## Searching among films with (100) faces that contain oxygen for a chosen electron affinity

The question here is which of 14 films with (100) faces that contain oxygen has an electron affinity of 2.011 eV, within 0.200 eV. The electron affinity is calculated with HSE06@PBE in GPAW, one candidate at a time. These calculations start from structures previously relaxed with PBE. Earlier calculations provide the band gap of each candidate, and we list these values here.

| candidate | crystal structure | film | band gap (eV) |
|---|---|---|---|
| LaAl2BiO6(100) | I-42m | 10.7 Å | 3.83 |
| MgSiO3(100) | C2/m | 10.4 Å | 4.85 |
| LaClO(100) | P4/nmm | 10.3 Å | 6.08 |
| LaNbSi2O8(100) | I-4m2 | 3.5 Å | 3.41 |
| LiSiNO(100) | Pca2_1 | 7.9 Å | 4.93 |
| ZrSiO4(100) | I-4m2 | 7.5 Å | 4.85 |
| MgGeO3(100) | C2/m | 11.6 Å | 3.38 |
| MgTaNbO6(100) | P4_2nm | 9.5 Å | 4.83 |
| SiGeO4(100) | Cmmm | 9.2 Å | 4.22 |
| HfGeO4(100) | Cmmm | 9.9 Å | 2.21 |
| SiO2(100) | P4_12_12 | 7.6 Å | 7.50 |
| KClO3(100) | Pnma | 13.8 Å | 6.91 |
| ZrGeO4(100) | Cmmm | 13.2 Å | 2.71 |
| HfO2(100) | P4_2/nmc | 9.0 Å | 4.76 |

Earlier results help here. Among films with (100) faces that contain oxygen, those whose band gap is larger mostly have an electron affinity that is smaller, and this guides the choice.

1. We begin with SiGeO4(100), which gives 4.986 eV.
2. The value lies above the target, so the next candidate should have a larger band gap. We choose KClO3(100) (6.91 eV) and obtain 0.724 eV.
3. Joining the two most recent results by a straight line, the target should lie at a band gap of roughly 6.10 eV. We therefore try LaClO(100) (6.08 eV) and obtain 0.621 eV.
4. The result for LaClO(100) moved away from the target, against the rule of thumb, so the band gap is evidently not all that matters. Being below the target, this points to a smaller band gap, so we try LiSiNO(100) at 4.93 eV. It yields 2.044 eV.

That settles the search: this crystal is the one that was looked for.